Here the aim is to find, among 11 crystals of space group C222, one with a mean nearest-neighbour distance of 2.650 Å, within 0.040 Å. The calculations use r2SCAN+SOC in the unnamed plane-wave code and cover one candidate at a time. The candidates and their known values of mean atomic mass are shown below.

| candidate | mean atomic mass (u) |
|---|---|
| Al5InAs6 | 58.27 |
| TiTa2Si6 | 64.25 |
| TiNb2Si6 | 44.69 |
| Zr2TaGe6 | 88.80 |
| Ti2VGe6 | 64.72 |
| TiV2Si6 | 35.36 |
| TaW2Ge6 | 109.38 |
| ZrSi2O6 | 27.04 |
| HfSi2O6 | 36.74 |
| TiSi2O6 | 22.23 |
| Si2SnO6 | 30.10 |

Among crystals of space group C222, the mean atomic mass and the mean nearest-neighbour distance mostly rise together. So a higher mean atomic mass points to a larger mean nearest-neighbour distance. This guides the next choice. TiSi2O6 is the first candidate. Its mean nearest-neighbour distance is 1.635 Å. This is too low. So the next candidate should have a higher mean atomic mass. It is Zr2TaGe6, with a mean atomic mass of 88.80 u. It gives 2.715 Å. The result is too high. The next candidate is TiTa2Si6, with a lower mean atomic mass of 64.25 u. It gives 2.557 Å. This falls short of the target. The next crystal, Ti2VGe6, has a higher mean atomic mass of 64.72 u. Its result is 2.624 Å. That matches the target. No further crystal needs to be checked.